Controlling the in-plane stress of GeSn4Te2S3 (R3m) through the biaxial strain in the (0001) plane

The question is at which biaxial strain in the (0001) plane the in-plane stress of GeSn4Te2S3 (R3m) reaches -0.52 GPa, within 0.06 GPa. Calculations with PBE in the unnamed plane-wave code provide the answer. Calculations are available only at -1, -0.5, +0.5 and +1 %, so the search is confined to these settings.

The value obtained at -1 %, the starting point, is -0.65 GPa. Because more stretching needs more tensile stress, a result that is too low points to the side of the range where +0.5 % lies, and the run at that setting gave 0.36 GPa. With the target enclosed by the runs at -1 % and +0.5 %, the search continues at -0.5 %, where the value is -0.35 GPa. Although the target of -0.52 GPa lies between the values obtained at the neighbouring settings -1 % and -0.5 %, neither value is within the tolerance, so the search found no setting. The nearest result, -0.65 GPa, belongs to -1 %, and interpolating along a straight line gives about -0.78 % as the point where the target would be reached.